Using UPET 0.3.1 and PET-MAD-S 1.6, the maximum zone-centre phonon frequency without LO shift of 9 crystals of four elements is calculated one candidate at a time until a value of 150.66 cm⁻¹ within 20.00 cm⁻¹ is found.

The table below lists the bulk modulus of each candidate, taken from earlier calculations.

| candidate | bulk modulus (GPa) |
|---|---|
| AlGaSbAs (Pmm2) | 58 |
| CdPb3Te2Se2 (R3m) | 44 |
| Mg4CdSe4S (Imm2) | 50 |
| TaAl2WN4 (P3m1) | 240 |
| ZrHf2AsC (R3m) | 123 |
| LiAlGeO4 (I-4) | 64 |
| Li2VSbO6 (R-3) | 163 |
| YScGaN3 (P3m1) | 187 |
| Zn5CdTe5S (P3m1) | 48 |

For crystals of four elements, earlier results indicate that the maximum zone-centre phonon frequency without LO shift is mostly higher where the bulk modulus is higher. Candidates are chosen accordingly.

The first candidate is LiAlGeO4, with a calculated maximum zone-centre phonon frequency without LO shift of 835.67 cm⁻¹. With the result too high, CdPb3Te2Se2 is calculated next, as its bulk modulus of 44 GPa is lower. The value obtained is 147.16 cm⁻¹. This crystal is therefore the one sought, and the search ends after two runs.